## Screening crystals of two elements by band gap

The question is which of 11 crystals of two elements reaches a band gap of 4.30 eV, within 0.20 eV. I compute the candidates one by one with rVV10 in the unnamed code. The table gives the formation energy of each candidate, taken from earlier calculations.

| candidate | structure | formation energy (eV/atom) |
|---|---|---|
| NiO | rock salt | -0.696 |
| BN | P-6m2 | -1.324 |
| ReTe2 | CdI2 type | 0.355 |
| CO2 | Cmce | -1.439 |
| HfSe2 | R-3m | -1.267 |
| PbSe | Cmcm | -0.528 |
| VSe2 | P-3m1 | -0.636 |
| CdI2 | R-3m | -0.913 |
| WSe2 | P6_3mc | -0.455 |
| ZrTe2 | P6_3/mmc | -0.729 |
| NiSe2 | CdI2 type | -0.258 |

In earlier results for crystals of two elements, the band gap mostly falls as the formation energy rises, so a higher formation energy points to a smaller band gap. I picked candidates on that basis.

1. VSe2 comes first, and its band gap is 0.00 eV.
2. That is too low, so I take a crystal with a lower formation energy next: CO2, with -1.439 eV/atom. It gives 6.24 eV.
3. A linear estimate gives a formation energy of about -1.189 eV/atom. The nearest remaining candidate is HfSe2 with -1.267 eV/atom, and its result is 0.36 eV.
4. A linear estimate from the last two results points to a formation energy near -1.382 eV/atom. The closest remaining candidate is BN, at -1.324 eV/atom, which gives 4.29 eV.

This is the crystal I was looking for.